### Finding the pressure that gives AlB3N4 (Imm2) a chosen lattice parameter a

The pressure is varied until the lattice parameter a of AlB3N4 (Imm2) comes to 2.623 Å, within 0.001 Å. The runs use PET-MAD-S 1.6+D3(BJ) in UPET 0.3.1. Runs can only be done at 0, 1.5, 3 and 4.5 GPa.

The first setting is 4.5 GPa, and it gives 2.616 Å. So far the result is too low. It is known that pressure usually shortens the lattice parameters. This points to 3 GPa as the next setting, which gives 2.620 Å.

By a linear estimate from the last two runs, the target lies at about 1.9 GPa. The next run uses the nearest setting, 1.5 GPa, and gives 2.624 Å. This is within the tolerance, and the search ends after three runs.